The target is a lattice parameter b of 13.036 Å for Ta2O5 (Cmmm), to within 0.010 Å. The setting varied is share of Ta replaced by Bi, and each run uses r2SCAN in the unnamed code. Runs exist for 0, 8.33, 12.5 and 25 % only.

Starting at 25 % yields 13.234 Å. Too high a value at the very first setting, which lies at one end of the range, leaves settings on one side only. Of these, 12.5 % is tried next and gives 13.136 Å. The last step went the right way but not far enough, so the next run goes further, to 8.33 %. It gives 13.104 Å. A further step in the same direction, to 0 %, returns 13.033 Å. That result meets the target of 13.036 Å within the tolerance, so no further runs are needed. An exact value of 13.036 Å corresponds, by interpolation, to about 0.35 %.